Using PBEsol in Quantum ESPRESSO, I searched for the strain along [0001] under uniaxial stress that gives AlBN2 (P3m1) a mean nearest-neighbour distance of 1.6470 Å, within 0.0009 Å. The available settings are -1.2, 0, +1.2 and +2.4 %, and I have no runs between them.

My first run is at 0 % and yields 1.6414 Å.

Because stretching a crystal usually moves its atoms apart and the current value is too low, the next setting to try is +1.2 %. It gives 1.6474 Å.

This is within the tolerance, so I stopped after two runs.

An interpolation between runs puts exactly 1.6470 Å at about +1.12 %.